Using LDA in VASP 6.6.1, we look for the biaxial strain in the (001) plane at which the density of MgNi3C (Pm-3m) comes to 6.898 g/cm³, with a tolerance of 0.020 g/cm³. Our runs are limited to the settings -3, -2, -1 and 0 %.

The first run, at −2 %, gives 6.933 g/cm³.

The current value is too high, and stretching a crystal usually lowers its density. The next setting is therefore −1 %. It returns 6.841 g/cm³.

The target of 6.898 g/cm³ lies between the results for −2 % and −1 %, two neighbouring settings, but neither result falls within the tolerance. The closest is −2 %, with 6.933 g/cm³. A straight line between the two results reaches the target at about −1.6 %.